Zr3Nb2C5 (I4/mmm): tuning the volume per atom through the pressure

Calculations with PBE in VASP 6.6.1 are used to find a pressure for Zr3Nb2C5 (I4/mmm). At that setting, the volume per atom should equal 12.1 Å³ within 0.1 Å³. Only the settings 0, 5, 10 and 20 GPa can be computed. Values between them are not available.

At 0 GPa, the starting point, the value is 12.3 Å³. So far the result is too high. It is known that pressure lowers the volume per atom. The search therefore moves to 10 GPa. The value there is 11.8 Å³. Drawing a straight line through the last two points, we expect the target near 4.0 GPa. The run at 5 GPa, the nearest setting, gives 12.1 Å³. This lies within the tolerance of the target, so the search ends.

The table gives every run from the steps above. Rows follow the order of calculation.

```
pressure (GPa)  volume per atom (Å³)
0                               12.3
10                              11.8
5                               12.1
```